Which of 10 crystals of space group P4/mmm has a volume per atom of 20.996 Å³, within 0.400 Å³? The volume per atom is calculated with PBEsol in SIESTA 5.4.2 for one candidate at a time.

The following table gives the known mean atomic mass of every candidate.

| candidate | mean atomic mass (u) |
|---|---|
| Li5ZrAs2N | 32.2 |
| YGa5Co | 70.9 |
| SrZrAl2O6 | 32.9 |
| Ba2ZrPbO6 | 66.9 |
| AuSn | 157.8 |
| LaMnZn2 | 81.2 |
| AgSn | 113.3 |
| CaMnO2 | 31.8 |
| CuPt | 129.3 |
| Sr2LuVO6 | 49.7 |

Among crystals of space group P4/mmm, a higher mean atomic mass has mostly gone together with a larger volume per atom in earlier results, and the choice of candidates follows this trend.

CuPt is taken first, with a result of 13.210 Å³. To raise the value, a crystal with a higher mean atomic mass is needed. AuSn, with 157.8 u, gives 21.199 Å³. The result agrees with 20.996 Å³ within the tolerance, which identifies this crystal as the one sought.